We ask at which share of Mg replaced by Cd the volume per atom of MgZnSe2 (P3m1) reaches 23.3 Å³, within 0.1 Å³. We answer this with LDA calculations in the unnamed code. Calculations are available only at 0, 33.3, 66.7 and 100 %.

The first run, at 33.3 %, gives 23.7 Å³.

This is above the target. We probe a second setting, 66.7 %, to find the trend. The result is 23.9 Å³.

The previous step increased the distance to the target. We therefore try 0 % on the other side. The result is 23.4 Å³.

With this result inside the tolerance, the search stops.